The aim is a lattice parameter c of 8.1082 Å for ZnSi2GeN4 (I-4), within 0.0060 Å, by changing the pressure. Each setting was calculated with PBEsol, using VASP. One thing to be aware of is that the setting cannot be varied freely. Runs are possible at 0, 1.5, 3 and 6 GPa and at no other values.

I started at 0 GPa, which gives 8.1409 Å. The current result is too high, and pressure usually shortens the lattice parameters. Putting those two together, the next setting to try was 3 GPa. It gave 8.0797 Å.

A linear estimate from the last two runs suggests 1.6 GPa. I ran the nearest available setting, 1.5 GPa, and got 8.1103 Å. This result is within the tolerance, which ends the search.